Exercise: search 11 crystals of space group R3m for an effective hole mass of 0.33 mₑ. The tolerance is 0.04 mₑ. We calculate one candidate at a time with HSE06 in the unnamed plane-wave code.

Earlier calculations give the band gap of each candidate. The table below lists these values.

| candidate | band gap (eV) |
|---|---|
| MgGaInS4 | 1.7 |
| ScZnAsSe | 2.3 |
| Ga3In2N5 | 1.3 |
| ZnBiAsSe | 0.6 |
| ZnTe | 2.2 |
| ZnS | 3.3 |
| ZnSe | 2.4 |
| CuSeCN | 3.1 |
| MgSnAsP | 0.4 |
| Cu4SeC4S3N4 | 3.4 |
| ZnInAsSe | 0.9 |

Earlier results for crystals of space group R3m show a trend. Those with a larger band gap mostly have a larger effective hole mass. We use this to guide the choice.

1. First we take CuSeCN. Its effective hole mass is 0.53 mₑ.
2. Too high. Next comes ZnSe, with a smaller band gap of 2.4 eV. It yields 0.31 mₑ.

This is within the tolerance. So this crystal is the one we were looking for.